Finding the biaxial strain in the (0001) plane that gives Cs4TaBiCl12 (R-3m) a target band gap

The band gap of Cs4TaBiCl12 (R-3m) depends on the biaxial strain in the (0001) plane. Which biaxial strain in the (0001) plane gives 1.082 eV, within 0.004 eV? PW91 calculations in GPAW are used to find out. Structures were relaxed with PBE before these calculations. Runs are available only at -1, -0.5, 0, +0.5 and +1 %.

The search starts at -0.5 %. The result is 1.094 eV. That is too high. One run does not show which way to go. A second run is made at 0 %. It gives 1.115 eV. By a straight line through the last two results, the target lies near -0.79 %. So the next run is at -1 %. It gives 1.072 eV. The search ends without a match. -1 % and -0.5 % are neighbours, and 1.082 eV falls between their results. Neither is close enough. Closest: -1 % at 1.072 eV. Linear interpolation puts the target near -0.77 %.